# NiTe2 (CdI2 type): setting the minimum optical phonon frequency by biaxial strain in the (0001) plane

The question is which biaxial strain in the (0001) plane brings the minimum optical phonon frequency of NiTe2 (CdI2 type) to 93 cm⁻¹, within 1 cm⁻¹. Calculations with LDA in CP2K 2026.2 answer it. The available settings are -2, -1, 0, +1 and +2 %. No others can be run.

At 0 %, the first result is 87 cm⁻¹. This undershoots the target. A second setting, +1 %, tests the direction. The result is 84 cm⁻¹. The linear estimate from the last two runs is about −2.0 %. The closest setting on offer is −2 %. The result is 94 cm⁻¹. The result lies within the tolerance. No further runs are needed.